Candidates are taken from 11 crystals that contain magnesium and calculated one by one with MACE at the MACE-MPA-0+D3(BJ) level, until one has a formation energy within 0.0800 eV/atom of -2.9149 eV/atom.

Mean atomic mass of the candidates, known in advance:

\begin{tabular}{lr}
\hline
candidate & mean atomic mass (u) \\
\hline
MgZn2CdSe4 (Pm) & 72.9 \\
MgGa2In2CdO8 (Pm) & 45.3 \\
MgCdS2 (P3m1) & 50.2 \\
Mg2CdSeS2 (Cmc2\_1) & 50.7 \\
Mg3Cd3Se5S (P3m1) & 69.8 \\
Mg4SiGeO8 (F-43m) & 23.3 \\
Mg3Se2S (P3m1) & 43.8 \\
MgZrAl2O6 (P4/mmm) & 26.5 \\
Mg2Cd4Te3Se3 (P3m1) & 93.2 \\
Mg4ZrTiO8 (C2/m) & 26.0 \\
Mg2ZnCdS4 (C2/m) & 44.3 \\
\hline
\end{tabular}

Among crystals that contain magnesium, a higher mean atomic mass has mostly gone with a higher formation energy in earlier results, and the search uses this.

1. The first candidate is Mg4ZrTiO8. Its formation energy is -3.1057 eV/atom.
2. Below target. A candidate with a higher mean atomic mass is taken: MgZrAl2O6, mean atomic mass = 26.5 u, giving -2.8761 eV/atom.

The result matches -2.9149 eV/atom, so this crystal is the one sought. The search ends after two runs.